At which biaxial strain in the (10-10) plane does the minimum direct gap of LaCuO2 (R-3m) reach 2.34 eV, within 0.01 eV? I answer this with PBEsol calculations in VASP 6.6.1. I could only run the calculations at -1.6, -0.8, 0, +0.8 and +1.6 %.

I start at 0 %, which gives 2.42 eV. Too high so far. Since a single run does not fix the direction, I run at +0.8 % as well and get 2.45 eV.

From a straight line through the last two points, the target should lie at about -2.13 %. The closest setting I can use is -1.6 %, and it gives 2.27 eV. A linear estimate gives about -0.67 %. The nearest setting to that is -0.8 %, where the result is 2.34 eV. This is within the tolerance, so I stopped after four runs.